Target formation energy among crystals of space group Immm that contain arsenic

Sought is a crystal among 8 crystals of space group Immm that contain arsenic whose formation energy is -0.85 eV/atom (within 0.04 eV/atom). Candidates are calculated one after the other with PBEsol, using GPAW 26.7.0.

Already available for all candidates is the mean atomic mass, as listed below.

| candidate | mean atomic mass (u) |
|---|---|
| Ba3LaAs2 | 116.79 |
| Rb2NbAsP | 73.95 |
| Ca3Zn4As4 | 61.95 |
| Rb2MoAsP | 74.56 |
| Tl2BiAsCl8 | 81.36 |
| Rb2VAsP | 65.55 |
| Sr3As2 | 82.54 |
| GaBSbAs | 69.30 |

For crystals of space group Immm that contain arsenic, earlier results indicate that the formation energy is mostly lower when the mean atomic mass is higher. This trend was applied when selecting candidates.

The search is started with Sr3As2. Its formation energy is found to be -1.01 eV/atom. With the result below the target, Rb2MoAsP is calculated next, as its mean atomic mass of 74.56 u is lower. This yields 0.05 eV/atom. Fitting a straight line to the last two results gives a mean atomic mass of about 81.34 u. So Tl2BiAsCl8 is next, at 81.36 u. Its result is -0.88 eV/atom. With this, the sought crystal is found, and no further candidates were calculated.